Biaxial strain in the (0001) plane and the maximum zone-centre phonon frequency without LO shift of ZnGeN2 (R3m)

For ZnGeN2 (R3m), the question was at which biaxial strain in the (0001) plane its maximum zone-centre phonon frequency without LO shift would equal 787.9 cm⁻¹, within 2.0 cm⁻¹. It was answered with LDA calculations run in VASP. Runs were possible only at -1.6, -0.8, 0, +0.8 and +1.6 %.

The first calculation was done at -1.6 % and gave 803.7 cm⁻¹. Because the first run had already used an extreme setting and its value was too high, the search could only move in one direction. The next run used -0.8 %, which gave 795.5 cm⁻¹. From the last two runs, a linear estimate placed the target near -0.06 %. The closest setting that could be used was 0 %, where the value was 786.6 cm⁻¹. Since this lay within the tolerance, the search was complete.

The runs described above are collected in the table below, in the order in which they were performed.

| strain (%) | max. phonon at Γ, no LO shift (cm⁻¹) |
|---|---|
| -1.6 | 803.7 |
| -0.8 | 795.5 |
| 0 | 786.6 |